The question is which of 8 crystals that contain indium has a mean nearest-neighbour distance within 0.03 Å of 2.08 Å. PBEsol+D3 calculations in SIESTA are done for one candidate at a time. The mean atomic mass of each candidate is already known and is listed below.

| candidate | structure | mean atomic mass (u) |
|---|---|---|
| InSe | C2/m | 96.90 |
| Ga2InN3 | P6_3mc | 49.38 |
| Al3In2As3P2 | R3m | 59.73 |
| Al2GaIn3N6 | Cm | 46.02 |
| AlGaIn2Sb4 | Pmm2 | 101.67 |
| InAs | zinc blende | 94.87 |
| Ga3In2Sb5 | I-4m2 | 104.76 |
| AlIn5N6 | P3m1 | 57.09 |

Among crystals that contain indium, a higher mean atomic mass has mostly gone together with a larger mean nearest-neighbour distance in earlier results, and the choice was made accordingly.

Al3In2As3P2 is calculated first. Its mean nearest-neighbour distance is 2.46 Å. Because the result is too high, Al2GaIn3N6 is calculated next, as its mean atomic mass of 46.02 u is lower. It gives 1.96 Å. A straight line through the last two results puts the target at a mean atomic mass of about 49.31 u. Of the candidates left, Ga2InN3 comes nearest, with 49.38 u, and it gives 1.97 Å. Since the value is too low, the next candidate should have a higher mean atomic mass. AlIn5N6 (57.09 u) is chosen and gives 2.09 Å. The search ends here, as this crystal fits the target. In total, four runs were made.